Finding the pressure that gives LiAlO2 (R-3m) a chosen minimum direct gap

Let me now determine at which pressure the minimum direct gap of LiAlO2 (R-3m) equals 7.0 eV to within 0.1 eV. I calculate it with PBE, running VASP. For this question I work with the settings 0, 3, 6 and 12 GPa only, because those are the ones at which a run can be done.

At 6 GPa I obtain 6.7 eV.
Too low, then. I do not yet know which way to move, so I try 3 GPa, which gives 6.5 eV.
Drawing a straight line through the last two results, I expect the target near 10.5 GPa. I take the closest available setting, 12 GPa, and get 7.0 eV.
This is close enough to the target of 7.0 eV, and the search ends after three runs.